This search looks for the biaxial strain in the (10-10) plane at which the band gap of AlGaO3 (R32) equals 3.958 eV, to within 0.010 eV. All runs are done with PBE in VASP. Runs can only be done at -3.6, -2.4, -1.2 and 0 %.

A first run at 0 % gives 3.734 eV. An end setting was tried first, and the value it gave lies below the target. The remaining candidates are therefore all on one side. -1.2 % is next and yields 3.858 eV. A linear estimate from the last two runs points to about -2.2 %. The closest setting on offer is -2.4 %. It gives 3.955 eV. That lies within the tolerance around the target of 3.958 eV. The search stops here.